Which of 13 crystals of space group F-43m has a volume per atom of 14.6 Å³, within 0.3 Å³? We calculate the volume per atom one candidate at a time with PBEsol in VASP.

The following table collects the mean atomic mass, which is known in advance for all candidates.

| candidate | mean atomic mass (u) |
|---|---|
| Na2AuSn | 90.4 |
| Li2AgSb | 60.9 |
| LiCdPdSn | 86.1 |
| SrFePbBiO6 | 65.6 |
| SrZrVPbO6 | 53.3 |
| HfRuSnPbO6 | 70.1 |
| MgTi4CoO8 | 28.8 |
| NiCuRhRu | 81.6 |
| BaSrZrRuO6 | 51.3 |
| CsKAgBiBr6 | 96.8 |
| SrTiGaIr | 99.4 |
| LaMgNi4 | 66.3 |
| SrTaSbO6 | 54.0 |

Since earlier results for crystals of space group F-43m show a higher mean atomic mass mostly accompanying a larger volume per atom, the search among them relied on this tendency. For the first candidate, SrTiGaIr, the calculation gives 17.6 Å³. With the result too high, the search moves to Na2AuSn, whose mean atomic mass of 90.4 u is lower, and obtains 21.0 Å³. With Na2AuSn, the result moves away from the target despite the rule of thumb, so the mean atomic mass is not the only factor. The search goes on. To bring the result down, we choose a crystal with a lower mean atomic mass, LaMgNi4 at 66.3 u, which gives 14.5 Å³. This crystal therefore meets the target of 14.6 Å³, which completes the search after three runs.